Tuning the lattice parameter c of CuInS2 (I-42d) by share of S replaced by Te

At what share of S replaced by Te is the lattice parameter c of CuInS2 (I-42d) equal to 11.82 Å, within 0.07 Å? HSE06 calculations in VASP 6.6.1 give the answer. The available settings are 0, 25, 50, 75 and 100 %, and no others can be run.

First run: 25 %, result 11.49 Å. Too low. One point gives no direction, so the next run is at 75 %, with 12.14 Å. A straight line through the two latest runs points to about 50 %. The run at 50 %, closest to it, gives 11.83 Å. That result is close enough to 11.82 Å. The search stops after three runs.

All runs described above are collected here in the order of execution.

| share replaced (%) | c (Å) |
|---|---|
| 25 | 11.49 |
| 75 | 12.14 |
| 50 | 11.83 |